The task is to find the strain along [111] under uniaxial stress at which Si (diamond) has a mean nearest-neighbour distance of 2.3541 Å. A deviation of 0.0007 Å is allowed. Each run is a calculation with SCC-DFTB, done in DFTB+ 25.1. Calculations are available only at -0.8, 0, +0.8 and +1.6 %.

The first setting is 0 %. The value there is 2.3640 Å.

We have a value that is too high. It is known that stretching a crystal usually moves its atoms apart. This points to -0.8 % as the next setting. That run gives 2.3541 Å.

This value is close enough to the target of 2.3541 Å. The search stops here.